We searched among 10 crystals with the wurtzite structure for one with a longitudinal speed of sound of 6.726 km/s, within 0.100 km/s, calculating the longitudinal speed of sound of one candidate at a time with LDA in SIESTA.

Before the search, we gathered the mean nearest-neighbour distance of each candidate from earlier calculations:

```json
[
  {"candidate": "SiSn", "mean nearest-neighbour distance (Å)": 2.584},
  {"candidate": "ZnS", "mean nearest-neighbour distance (Å)": 2.312},
  {"candidate": "BP", "mean nearest-neighbour distance (Å)": 1.952},
  {"candidate": "ZnSe", "mean nearest-neighbour distance (Å)": 2.437},
  {"candidate": "ZnTe", "mean nearest-neighbour distance (Å)": 2.627},
  {"candidate": "HgS", "mean nearest-neighbour distance (Å)": 2.497},
  {"candidate": "AgI", "mean nearest-neighbour distance (Å)": 2.770},
  {"candidate": "GaP", "mean nearest-neighbour distance (Å)": 2.344},
  {"candidate": "NbN", "mean nearest-neighbour distance (Å)": 1.970},
  {"candidate": "ZnO", "mean nearest-neighbour distance (Å)": 1.942}
]
```

Earlier data on crystals with the wurtzite structure showed a larger mean nearest-neighbour distance mostly paired with a lower longitudinal speed of sound. The next candidate was chosen with this in mind.

For the first candidate, AgI, the calculation gave 2.843 km/s. The last value fell short of the target, so ZnS, with its smaller mean nearest-neighbour distance of 2.312 Å, was calculated next, giving 5.608 km/s. The value lay below the target, so the search moved to a smaller mean nearest-neighbour distance. For NbN, with 1.970 Å, the calculation gave 6.743 km/s. This crystal met the target within the tolerance, and the search ended after three runs.